We look for the strain along [110] under uniaxial stress at which HfGeO4 (I4_1/a) has a minimum direct gap of 4.070 eV, within 0.007 eV. The runs use PBE in the unnamed plane-wave code. Admissible settings: 0, +0.75, +1.5 and +2.25 %. No intermediate values can be computed.

The first run, at +1.5 %, gives 3.985 eV. The value is too low, and the direction is not yet known. A second run at 0 % gives 4.074 eV. The deviation from the target 4.070 eV is within the tolerance. The search ends here. Interpolation between the runs gives about +0.067 % for exactly 4.070 eV.